**Screening crystals of space group P3m1 by density**

Target: a density of 5.6 g/cm³, tolerance 0.1 g/cm³, among 10 crystals of space group P3m1. The calculations use rev-vdW-DF2 in VASP 6.6.1 and treat one candidate at a time. For every candidate, the mean atomic mass is known in advance:

| candidate | mean atomic mass (u) |
|---|---|
| VWMo2Te8 | 121 |
| WTeSe | 130 |
| Mo2SeS3 | 61 |
| TiMoSe3S | 69 |
| GeAs2Te5C | 97 |
| Ga3B3Sb2N4 | 45 |
| Ge2Sb2Te5 | 114 |
| Ca3As4P2Cl4 | 48 |
| ZrMoTe3Se | 108 |
| HgGe2SnTe5 | 123 |

Earlier results on crystals of space group P3m1 guide the selection. Where the mean atomic mass is higher, the density is mostly higher as well.

We start with WTeSe. Its density comes out as 9.4 g/cm³. Since the value is too high, we choose Ca3As4P2Cl4, whose mean atomic mass is lower at 48 u. Its result is 3.4 g/cm³. From a straight line through the last two points, the target falls at a mean atomic mass of about 78 u. We take TiMoSe3S (69 u), the nearest one left, and get 5.6 g/cm³. This crystal meets the target of 5.6 g/cm³. The search ends after three runs.